### Finding the strain along [110] under uniaxial stress at which AlN (rock salt) reaches a target minimum direct gap

The question here is at which strain along [110] under uniaxial stress the minimum direct gap of AlN (rock salt) reaches 6.68 eV, within 0.01 eV. Calculations with r2SCAN in VASP 6.6.1 are used to answer it. Only the settings -3, -2, -1 and 0 % were available for the runs.

Starting at 0 %, the calculation gives 6.62 eV.

Because the opening run already used the outermost setting and came out too low, the search could move in one direction only. The next run used −2 %, with the result 6.72 eV.

Drawing a straight line through the last two results puts the target at about −1.2 %, so the next run is at −1 %, the nearest setting available. It gives 6.68 eV.

Here the tolerance is met, and the search stops after three runs in total.